**Search over biaxial strain in the (001) plane for a target maximum atomic spin moment in MnCoNi2 (Pmmm)**

The question here is at which biaxial strain in the (001) plane the maximum atomic spin moment of MnCoNi2 (Pmmm) reaches 2.28 μB, within 0.01 μB. We answer it with calculations using PBEsol in GPAW. Results can be looked up for the settings -2.4, -1.6, -0.8 and 0 %, but not for any intermediate setting.

The search begins with a run at 0 %. The result is 2.53 μB.

The first run was made at an extreme setting, and the result was above the target. Only one side of the range is left to try. With -1.6 % the value is 2.37 μB.

Drawing a straight line through the last two results, we expect the target at about -2.50 %. The run at -2.4 %, the nearest setting we can use, gives 2.27 μB.

The result lies within the tolerance, and no further runs are needed.